### Adjusting the density of Pr2O3 (P-3m1) by biaxial strain in the (10-10) plane

At which biaxial strain in the (10-10) plane does Pr2O3 (P-3m1) have a density of 7.239 g/cm³, within 0.008 g/cm³? Calculations with PBE in VASP provide the answer. It is worth keeping in mind that the runs are limited to a fixed set of settings, namely -2, -1, 0, +1 and +2 %.

A first calculation at 0 % yields 7.161 g/cm³. As stretching a crystal usually lowers its density, and the present value is too low, the search moves towards -1 %. With this setting we obtain 7.224 g/cm³. The direction is right, but the target has not been reached. The next run, at -2 %, yields 7.243 g/cm³. With this value inside the tolerance, the search is complete after three runs.

Each run mentioned above appears in the table that follows, in the sequence in which it was carried out.

```
strain (%)  density (g/cm³)
0                     7.161
-1                    7.224
-2                    7.243
```